**Finding the share of Cd replaced by Hg that gives CdSe (wurtzite) a set maximum zone-centre vibration frequency**

At which share of Cd replaced by Hg does the maximum zone-centre vibration frequency of CdSe (wurtzite) come to 175 cm⁻¹, within 1 cm⁻¹? We find out with r2SCAN in the unnamed code. We restrict the search to the settings we can compute, which are 0, 25, 50, 75 and 100 %.

We start at 0 %. The result is 184 cm⁻¹. The first run used a setting at one end of the range and gave a value that is too high. Only settings on one side remain. The next run therefore uses 50 %, which gives 181 cm⁻¹.

One step more in the same direction: 75 %. The result is 178 cm⁻¹. The last two runs give a linear estimate of about 100 %. We choose 100 %, the closest setting, and find 175 cm⁻¹. The result is within the tolerance, so no further run is needed.